We ask which of 8 crystals that contain oxygen has a band gap of 5.89 eV, within 0.20 eV. The band gap is calculated with HSE06@PBE in GPAW 26.7.0, one candidate at a time. The structures used here had previously been relaxed with PBEsol. For every candidate, the mean atomic mass is known in advance and is given in the following table.

| candidate | structure | mean atomic mass (u) |
|---|---|---|
| GeSnO2 | P4mm | 55.8 |
| LaYAl2O6 | R32 | 37.8 |
| LaAs3O8 | Cm | 41.0 |
| HfSi2SnO8 | I-4m2 | 40.1 |
| CdSiO3 | Cm | 37.7 |
| Ba3Nb2PbO9 | P-3m1 | 63.3 |
| ZrGeO3 | Pnma | 42.4 |
| SiO2 | Ima2 | 20.0 |

Earlier results give a useful pointer here: among crystals that contain oxygen, those with a higher mean atomic mass tend, in most cases, to have a smaller band gap.

We begin with LaYAl2O6, for which the calculation gives 6.68 eV. Being above the target, this result leads us to ZrGeO3, which has a higher mean atomic mass of 42.4 u. The calculation returns 3.32 eV. This is too low, so a crystal with a lower mean atomic mass is chosen next: HfSi2SnO8, with a mean atomic mass of 40.1 u. It gives 4.77 eV. Taken together, the results so far and the rule that guided the search place the wanted crystal at a mean atomic mass between 37.8 u and 40.1 u. None of the untried candidates falls in that range, so the search ends here without a match. The closest result came from LaYAl2O6, with 6.68 eV.